**Screening crystals with the half-Heusler structure that contain bismuth for a chosen effective electron mass**

I look among 8 crystals with the half-Heusler structure that contain bismuth for one with an effective electron mass of 0.385 mₑ, to within 0.060 mₑ. Each candidate is calculated in turn with PBEsol in VASP.

I collect the band gap of each candidate from earlier calculations in the table below.

| candidate | band gap (eV) |
|---|---|
| TaFeBi | 0.937 |
| VFeBi | 0.332 |
| ZrCoBi | 1.002 |
| HfRhBi | 0.302 |
| NbFeBi | 0.603 |
| NbRuBi | 0.401 |
| TiCoBi | 0.926 |
| TaRuBi | 0.560 |

Among crystals with the half-Heusler structure that contain bismuth, a larger band gap has mostly gone with a larger effective electron mass in earlier results, so I let the band gap guide my choice. The first crystal I calculate is ZrCoBi, with an effective electron mass of 1.612 mₑ. Since the value is too high, I pick NbFeBi, whose band gap is smaller at 0.603 eV. Result: 0.331 mₑ. That is the one. I stop here.